Using the unnamed code with PBEsol, we searched for the thickness of a film with (10-10) faces that brought the work function of PdPt2Sn6 (P-3m1) to 4.56 eV, within a tolerance of 0.01 eV. Only the settings 3.9, 7.9, 11.8 and 15.7 Å were available for the calculations.

The starting point was 7.9 Å, with a result of 4.43 eV. With the value below the target and only one run available, the direction was unknown. A second run at 15.7 Å gave 4.41 eV. Reversing the direction of the last step, a run at 3.9 Å gave 4.56 eV. With this value within the tolerance, the search ended.